## Search for the biaxial strain in the (001) plane that gives WAs2 (C2/m) a target density

The question is at which biaxial strain in the (001) plane the density of WAs2 (C2/m) reaches 10.635 g/cm³, within 0.007 g/cm³. Calculations with CHGNet 0.3.0 in the chgnet package answer it. Runs are possible only at the following settings: -1, -0.5, 0, +0.5 and +1 %.

The first setting is -1 %. It yields 10.654 g/cm³. The last result was too high. It follows from physics that stretching a crystal usually lowers its density. The search accordingly proceeds to 0 %. The run gives 10.575 g/cm³. One result is above the target and one below, at -1 % and 0 %. The next setting, -0.5 %, lies between them. It gives 10.619 g/cm³. The settings -1 % and -0.5 % are neighbours in the range. The target of 10.635 g/cm³ lies between their results. Neither result is within the tolerance. The closer one is -0.5 %, with 10.619 g/cm³. A straight line between the two results reaches the target at about -0.73 %.